The question was which of 9 crystals that contain phosphorus comes to a maximum zone-centre phonon frequency without LO shift of 385.98 cm⁻¹, within 30.00 cm⁻¹. I calculated the maximum zone-centre phonon frequency without LO shift one candidate at a time with r2SCAN+D3(BJ) in the unnamed code. The table below lists the mean nearest-neighbour distance of each candidate, taken from earlier calculations.

| candidate | structure | mean nearest-neighbour distance (Å) |
|---|---|---|
| GaP | zinc blende | 2.35 |
| Al4AsP3 | Cm | 2.37 |
| Al4GaP5 | R3m | 2.36 |
| PS2 | C2/m | 2.09 |
| As3PTe6 | Pm | 2.69 |
| CuAu2PS4 | I-4 | 2.21 |
| PH13C16O2 | P-1 | 1.19 |
| GaPSe2S2 | C2 | 2.15 |
| CuPN2 | I-42d | 1.75 |

Since earlier results for crystals that contain phosphorus show that a larger mean nearest-neighbour distance mostly comes with a lower maximum zone-centre phonon frequency without LO shift, I let this guide the choice. To begin with I took GaPSe2S2, which gave 535.95 cm⁻¹. To bring the value down, the next candidate needed a larger mean nearest-neighbour distance, so I took CuAu2PS4 (2.21 Å), which gave 452.54 cm⁻¹. That is too high, so next I took a crystal with a larger mean nearest-neighbour distance: GaP, whose mean nearest-neighbour distance is 2.35 Å. It gave 365.54 cm⁻¹. This is therefore the crystal the search was meant to find, reached after three runs.